Finding a target electron affinity among films that contain gallium

We search 16 films that contain gallium for an electron affinity of 3.89 eV, within 0.05 eV. Each candidate is calculated in turn with r2SCAN in GPAW 26.7.0. The geometries come from an earlier relaxation with PBE.

The table below gives the band gap of every candidate. These values come from earlier calculations.

| candidate | crystal structure | film | band gap (eV) |
|---|---|---|---|
| Ga3BiAs2(100) | I-4m2 | 8.5 Å | 0.498 |
| AlGa5N6(10-10) | P31m | 4.8 Å | 1.703 |
| AlGa2N3(010) | Imm2 | 9.5 Å | 2.430 |
| GaInAsN(11-20) | P3m1 | 7.6 Å | 0.770 |
| AlGaInAs3(010) | – | 10 Å, As at the surface | 1.093 |
| Al4GaP5(100) | I-4 | 17.4 Å | 1.173 |
| Al2Ga2InAs5(010) | Cm | 6.2 Å | 0.660 |
| AlGaAsN(11-20) | P3m1 | 5.4 Å | 0.760 |
| GaAlP2(11-20) | R3m | 5.8 Å | 0.774 |
| Ga3AlN4(010) | Cm | 8.0 Å | 2.290 |
| CsGaS2(001) | C2/c | 16.6 Å | 3.102 |
| AlGa5As6(010) | Cm | 18.3 Å | 1.211 |
| AlGa4P5(100) | I-4 | 17.4 Å | 1.420 |
| AlGa2SbAs2(11-20) | P3m1 | 8.3 Å | 1.201 |
| GaAs(110) | zinc blende | 8.2 Å | 1.374 |
| Al2GaAsP2(11-20) | P3m1 | 7.9 Å | 1.573 |

The choice follows a trend seen in earlier results for films that contain gallium. Those with a larger band gap mostly have a smaller electron affinity. First comes AlGa4P5(100). Its result is 3.48 eV. The result is too low. We turn to a smaller band gap and choose AlGaInAs3(010) (1.093 eV). It yields 4.15 eV. The last two results suggest, on a straight line, a band gap of about 1.220 eV. So AlGa5As6(010) comes next, with 1.211 eV. It gives 4.06 eV. This lies above the target. We therefore try GaAs(110), whose band gap is larger, at 1.374 eV. Its result is 3.88 eV. This is the crystal that was looked for. The search took four runs.